Finding the strain along [100] under uniaxial stress that gives SiGeO4 (Cmmm) a chosen uniaxial stress

We seek the strain along [100] under uniaxial stress at which SiGeO4 (Cmmm) has a uniaxial stress of 5.3 GPa, within 0.6 GPa. The calculations use rigid-ion Morse in LAMMPS. The search is limited to the settings -2, -1, +1 and +2 %.

First run: at -2 %, the value is -7.5 GPa.

The value so far is too low. We know that more stretching needs more tensile stress. The next setting is therefore +1 %. It gives 3.3 GPa.

The linear estimate from the last two runs is about +1.6 %. We run the nearest setting, +2 %. The result is 6.4 GPa.

The settings +1 % and +2 % are neighbours. The target 5.3 GPa lies between their results. Neither result is within the tolerance. The closest is +2 %, with 6.4 GPa. A straight line between the two results reaches the target at about +1.6 %.